### Selecting from films that contain tungsten by ionisation energy

Here the question is which of 10 films that contain tungsten reaches an ionisation energy of 7.456 eV, within 0.100 eV. The candidates are calculated with PBE in SIESTA 5.4.2, one at a time. Before these calculations, the structures had been relaxed with another method, PBEsol.

The table below lists the band gap of each candidate, taken from earlier calculations.

```
candidate,crystal structure,film,band gap (eV)
Zn3W3Se4O8(001),–,"7 Å, Se at the surface",0.32
AlWN2(11-20),P3m1,5.9 Å,0.35
RuWO4(001),P-42_1m,11.3 Å,0.18
WPbO4(001),I4_1/a,11.9 Å,2.93
ZnWO4(001),–,"7 Å, O at the surface",2.21
WSiO4(110),I4_1md,6.5 Å,0.31
WO3(100),P4/ncc,10.5 Å,1.40
Zn3W3S4O8(001),–,"7 Å, S at the surface",1.89
TiWO5(100),Pmn2_1,7.6 Å,2.06
MnWO4(001),P2/c,10.0 Å,0.98
```

The choice is guided by earlier results for films that contain tungsten. In these, a larger band gap mostly comes with a higher ionisation energy.

Our first choice is TiWO5(100), and its ionisation energy turns out to be 6.700 eV.

Below the target: a larger band gap is needed, and ZnWO4(001), at 2.21 eV, gives 7.520 eV.

That is close enough to 7.456 eV, and the search ends with this crystal.